Using the unnamed code with r2SCAN, the density is calculated for one candidate at a time, to find which of 12 crystals that contain germanium has a value of 8.3 g/cm³, within 0.2 g/cm³. The following table gives the mean atomic mass of all candidates, which is known beforehand.

```
candidate           mean atomic mass (u)
SrGa2Ge2O8 (P-3)                      38
Pd4Si3Ge (R3)                         73
TaW2Ge6 (C222)                       109
ZrGeO4 (P4/mmm)                       38
CdCuGe2P4 (I-4)                       56
NbAlSiGeO8 (I-4m2)                    29
Si5Ge2C5 (Cm)                         29
MoGeC2 (R3m)                          48
SiGe2SnO8 (Pmmm)                      35
Ge2BiSbTe5 (Cm)                      124
Ge2Pb2Te3Se (Pmmm)                   128
Si7Ge3 (R3m)                          41
```

Among crystals that contain germanium, a higher mean atomic mass has mostly been found together with a higher density in earlier results, so this helped decide which candidate to try next.

1. The first candidate is TaW2Ge6, and its density comes out as 11.8 g/cm³.
2. The result lies above the target, so CdCuGe2P4 is tried next, as its mean atomic mass is lower (56 u). It gives 4.5 g/cm³.
3. A straight line through the two latest results points to a mean atomic mass near 84 u. The remaining candidate closest to this is Pd4Si3Ge (73 u). The calculation yields 8.3 g/cm³.

This matches the target of 8.3 g/cm³ within the tolerance, so the search among the crystals ends here.